Goal: a density of 5.039 g/cm³, within 0.100 g/cm³, among 13 crystals that contain tellurium. Method AM05, program SIESTA, one crystal per run.

Table of candidates with mean atomic mass, known in advance:

| candidate | structure | mean atomic mass (u) |
|---|---|---|
| Zn5TeSe2S2 | I-4m2 | 68 |
| ZnPbTe2 | R-3m | 132 |
| ZnPbTe2 | R3m | 132 |
| Ca2ZnTe3 | P6_322 | 88 |
| ZnIn2Te4 | I-4 | 115 |
| Zn2TeS | P-4m2 | 73 |
| Zn2TeSe | R3m | 84 |
| InCuTeS | I2_12_12_1 | 85 |
| ZnCd3Te2Se2 | Amm2 | 102 |
| Hg2TeS | P3m1 | 140 |
| CdCu2SnTe2S2 | Fmm2 | 85 |
| SnPb3Te4 | P4/mmm | 156 |
| Rb2TeCl6 | Fm-3m | 57 |

Previous results for crystals that contain tellurium: higher mean atomic mass, mostly higher density. Used to order the candidates.

SnPb3Te4 first. Result 7.736 g/cm³.

Above target, so lower mean atomic mass next: Ca2ZnTe3, mean atomic mass 88 u, gives 4.980 g/cm³.

This crystal fits. No further candidates checked.